## Finding the biaxial strain in the (001) plane that gives Zr2HfTiN4 (Pmm2) a target in-plane stress

We look for the biaxial strain in the (001) plane at which Zr2HfTiN4 (Pmm2) has an in-plane stress of 12.968 GPa, within 1.000 GPa, and run MACE-MPA-0 calculations in MACE to find it. Runs exist only at the following settings: -3, -1.5, +1.5 and +3 %.

A first run at -1.5 % returns -7.386 GPa.

So far the result is too low. Because more stretching needs more tensile stress, the next run uses +3 % and obtains 12.818 GPa.

The target, 12.968 GPa, is reached within the tolerance, and the search stops.